We have 9 crystals that contain tin. We want one with a maximum atomic spin moment of 2.215 μB, give or take 0.100 μB. Each candidate is calculated in turn, using optB86b-vdW in VASP 6.6.1. A note on structures. These were relaxed with PBEsol before the calculations here.

The table below lists the density of states near the Fermi level for each candidate. These values come from earlier calculations.

```
candidate           DOS within 0.2 eV of the Fermi level (states/eV per atom)
MnCu2SnS4 (I-4)                                                           0.1
MnCu2SnSe4 (I-42m)                                                        0.2
VSn2 (P6_222)                                                             0.7
MnCu2SnS4 (I-42m)                                                         0.2
MnCu2SnTe4 (I-42m)                                                        0.3
Fe3Sn (P6_3/mmc)                                                          0.6
Sr2RuSnO6 (I4/m)                                                          0.5
MnCoSn (P6_3/mmc)                                                         0.8
BaMn2Sn2 (I4/mmm)                                                         0.4
```

We can use a trend seen in crystals that contain tin. Those with a higher density of states near the Fermi level mostly have a smaller maximum atomic spin moment.

Candidate one is BaMn2Sn2, with a result of 3.442 μB. Since the value exceeds the target, the next candidate should have a higher density of states near the Fermi level. This is Fe3Sn, at 0.6 states/eV per atom, which yields 2.193 μB. This crystal is the one we were looking for.